# A target elastic constant C44 in crystals with the half-Heusler structure that contain phosphorus

Out of 11 crystals with the half-Heusler structure that contain phosphorus, we want the one with an elastic constant C44 of 92.52 GPa, give or take 3.00 GPa. Each candidate gets its own PBEsol run in VASP 6.6.1. First, the formation energy of each candidate. These come from earlier calculations.

| candidate | formation energy (eV/atom) |
|---|---|
| NbFeP | -0.80 |
| LiCdP | -0.47 |
| ZrCoP | -1.06 |
| NbRuP | -0.59 |
| VFeP | -0.80 |
| LiZnP | -0.55 |
| MnPtP | -0.22 |
| TiCoP | -1.10 |
| LiHgP | -0.33 |
| ScNiP | -1.11 |
| TaRuP | -0.53 |

Here is a useful trend. Among crystals with the half-Heusler structure that contain phosphorus, when the formation energy is higher, the elastic constant C44 is mostly lower. Earlier results show this. We follow it. Start with LiCdP. It comes out at 42.35 GPa. Below target. Next is VFeP, whose formation energy is lower, at -0.80 eV/atom. We get 127.89 GPa. A linear estimate from the last two results says: formation energy near -0.66 eV/atom. The nearest candidate left is NbRuP, with -0.59 eV/atom. Result: 91.18 GPa. That matches 92.52 GPa. This is the one. It took three runs.